Screening crystals of four elements for a target effective hole mass

The aim is to find which of 11 crystals of four elements has an effective hole mass of 0.43 mₑ, within 0.04 mₑ. The effective hole mass is calculated with LDA in CP2K, one candidate at a time.

The table below gives the minimum direct gap of each candidate, taken from earlier calculations.

```
candidate	minimum direct gap (eV)
MgZn2CdO4 (Amm2)	0.619
ScAl2In2N5 (R3m)	1.266
AlGa4In3N8 (Pm)	0.855
RbKIBr (R3m)	3.743
ScAlB2N4 (P3m1)	1.824
AlGa2SbP2 (I-4m2)	0.505
ScGeBiTe4 (R3m)	0.664
ZnAlGaSe4 (I-4)	1.844
Al2In2BN5 (R3m)	0.938
ScAlBN3 (P3m1)	2.617
AlGa2P2N (I-4m2)	0.640
```

In earlier results for crystals of four elements, candidates with a larger minimum direct gap have mostly had a larger effective hole mass. This is used here to narrow the choice.

The search starts with Al2In2BN5. Its calculated effective hole mass is 0.56 mₑ. The result lies above the target, so the next choice is MgZn2CdO4, with a smaller minimum direct gap of 0.619 eV. This gives 0.45 mₑ. Its result matches the target of 0.43 mₑ within the tolerance, so the search stops after two runs with this crystal.